The question is at which share of Bi replaced by As the volume per atom of AlGaBi2 (P-4m2) reaches 28.11 Å³, within 0.50 Å³, and PET-OMat-S calculations in UPET are used to find it. Runs are only possible at 0, 25, 50, 75 and 100 %, so the answer has to come from one of those settings.

A first calculation at 25 % comes out at 30.87 Å³. The result lies above the target, and a second run at 0 % is needed to see which way the value moves. It comes out at 33.78 Å³. A linear estimate from the last two results points to roughly 49 %. Running at 50 %, the nearest setting to that, gives 28.19 Å³. The result is within the tolerance, which ends the search after three runs.

Putting the runs together in the order they were made gives the following table.

```
share replaced (%)  volume per atom (Å³)
25                                 30.87
0                                  33.78
50                                 28.19
```